Question: which of 10 crystals of three elements reaches a refractive index of 1.5, within 0.1? I compute candidates one by one using r2SCAN in the unnamed code. Known minimum direct gaps from earlier calculations, one per candidate:

\begin{tabular}{lr}
\hline
candidate & minimum direct gap (eV) \\
\hline
LiAlS2 (I-42d) & 4.03 \\
LuGaO3 (R-3c) & 4.66 \\
LaLuF6 (P2/m) & 7.12 \\
AgGaS2 (P3m1) & 1.52 \\
NbGaF6 (R-3) & 3.59 \\
MgBeC4 (Cmmm) & 2.94 \\
Hf3GeO8 (Immm) & 2.94 \\
Ba4CaO5 (I4/m) & 2.57 \\
Al2TeSe4 (I4/m) & 2.09 \\
YAl3O6 (R3) & 5.89 \\
\hline
\end{tabular}

Within crystals of three elements, earlier results link a larger minimum direct gap to a lower refractive index in most cases. I let this steer the search.

1. The first candidate is YAl3O6, and its refractive index comes out as 1.9.
2. The result is above the target. Next is LaLuF6, whose minimum direct gap is larger at 7.12 eV. It gives 1.5.

It matches the target of 1.5, and I stop after two runs.